At which pressure does the lattice parameter b of BaSi (Cmcm) reach 11.972 Å, within 0.010 Å? Answered by r2SCAN calculations in GPAW 26.7.0. Choice of setting is restricted to 0, 0.5, 1 and 1.5 GPa.

At 0 GPa the result is 12.103 Å.

So far the value is too high. It is known that pressure usually shortens the lattice parameters, so the next run uses 1 GPa and gives 11.967 Å.

Done: 1 GPa gives 11.967 Å, close enough to 11.972 Å, in two runs.